Using VASP at the r2SCAN level, we looked for a crystal among 12 crystals that contain rhodium whose density of states near the Fermi level is 1.174 states/eV per atom, within 0.040 states/eV per atom, one calculation at a time. The geometries used here come from an earlier relaxation with PBEsol. Each candidate's mean atomic mass, already known, is given below.

```
candidate      structure  mean atomic mass (u)
Ti3Ta2CuRh4         P4mm                    98
Co6RhRu             Pmm2                    70
Al5NiRh4            P4/m                    61
Al4CoRh2Ru          P4mm                    59
Al5Rh4Ru            P4/m                    65
HfRhGe             P-62m                   118
Co3Rh2              Fmmm                    77
Li4RhH4             I4/m                    15
SrRh2        cubic Laves                    98
PtRhRu2             P3m1                   125
CoRhRu2             Pmm2                    91
YRh2         cubic Laves                    98
```

Going by earlier results for crystals that contain rhodium, candidates with a higher mean atomic mass should mostly have a higher density of states near the Fermi level, so the choice is made on that basis.

1. Starting with SrRh2, we obtain 1.028 states/eV per atom.
2. The result is below the target, so we moved to HfRhGe, whose mean atomic mass is higher at 118 u. It gives 0.581 states/eV per atom.
3. For HfRhGe the value went the wrong way despite the rule of thumb, which shows that the mean atomic mass does not decide everything. We carried on. Since the value falls short, we chose PtRhRu2, with a higher mean atomic mass of 125 u, and obtained 1.170 states/eV per atom.

That identifies the crystal sought, and no further candidates are needed.